Screening crystals of space group R-3 for a chosen band gap

Which of these 16 crystals of space group R-3 has a band gap of 2.921 eV? We accept anything within 0.200 eV and check candidates one by one with HSEsol calculations in VASP. One thing to keep in mind is that the structures were relaxed with PBEsol before these calculations were done. The table below gives the mean atomic mass of each candidate, which we know in advance.

| candidate | mean atomic mass (u) |
|---|---|
| La2SnPbO6 | 70.0 |
| In6MoO12 | 51.4 |
| AlInO3 | 38.0 |
| LuGaO3 | 58.5 |
| BaTiB2O6 | 30.3 |
| Sc2SnPbO6 | 51.2 |
| C | 12.0 |
| MgSiO3 | 20.1 |
| MgGeO3 | 29.0 |
| MgTiO3 | 24.0 |
| AlFeBi2O6 | 59.7 |
| TiRuBi2O6 | 66.3 |
| MgSnO3 | 38.2 |
| CrIn6O12 | 49.1 |
| VMnB2O6 | 22.3 |
| Li8HfO6 | 22.0 |

Earlier results for crystals of space group R-3 show that those with a higher mean atomic mass mostly have a smaller band gap, and we use this to guide the choice.

We start with Sc2SnPbO6, and its band gap comes out as 4.375 eV. The result exceeds the target, so a higher mean atomic mass is needed. TiRuBi2O6 has 66.3 u and gives 1.204 eV. A straight line through the last two results puts the target at a mean atomic mass of about 58.1 u. Of the crystals left, LuGaO3 comes closest with 58.5 u, and it gives 5.518 eV. Linearly, the last two results point to a mean atomic mass near 63.2 u. The closest candidate still open is AlFeBi2O6 at 59.7 u, which gives 2.877 eV. This is the one, so we stop the search here.